Finding the biaxial strain in the (0001) plane that gives SiC (P6_3mc) the wanted effective electron mass

For SiC (P6_3mc), we search for the biaxial strain in the (0001) plane that gives an effective electron mass of 0.469 mₑ, within 0.009 mₑ. Each run uses PBEsol in SIESTA. We take the structures from an earlier relaxation with PBE. We can run the calculations only at -1.6, -0.8, 0, +0.8 and +1.6 %.

Our first run uses 0 % and returns 0.498 mₑ.

This is too high, and one run does not show which way to go, so we try +0.8 % next. It gives 0.497 mₑ.

The direction is right but the step falls short. A run at +1.6 % gives 0.451 mₑ.

Between +0.8 % and +1.6 % there is no further setting to try, and neither result falls within the tolerance of the target. The best we have is +1.6 %, which gives 0.451 mₑ. Interpolating linearly, 0.469 mₑ would lie at about +1.29 %.